**Selecting from crystals that contain calcium for a required bulk modulus**

This section describes a search over 13 crystals that contain calcium. The target is a bulk modulus of 59.7 GPa, with a tolerance of 4.0 GPa, and each bulk modulus is computed with PET-OMAD-S in UPET 0.3.1, one candidate at a time.

From earlier calculations, the volume per atom of each candidate is already known. The values are listed below.

| candidate | structure | volume per atom (Å³) |
|---|---|---|
| CaMg7Ge4 | P-43m | 22.4 |
| CaCu2SiTe4 | I-42m | 28.7 |
| Ca3BiN | Pm-3m | 22.7 |
| CaPd2 | cubic Laves | 18.3 |
| CaMgC2O6 | R-3 | 10.6 |
| SrCa2 | C2/c | 44.0 |
| CaLi4LaGe4 | C2/m | 19.8 |
| CaAuBi | half-Heusler | 26.7 |
| CaMgSi2O6 | R-3 | 11.1 |
| CaLiY6 | P-6m2 | 30.6 |
| CaCu4Pt | P-6m2 | 15.1 |
| SrCaZnWO6 | Pc | 12.0 |
| Sr3Ca3Au2Hg2 | Amm2 | 30.3 |

In crystals that contain calcium, as earlier results show, the bulk modulus mostly decreases as the volume per atom becomes larger. This served as our guide in the search. For CaLiY6, the first candidate, the calculated bulk modulus is 30.2 GPa. The last result falls short, so we go to Ca3BiN, where the volume per atom is smaller (22.7 Å³). The calculation gives 58.7 GPa. This crystal therefore meets the requirement, which completes the search after two runs.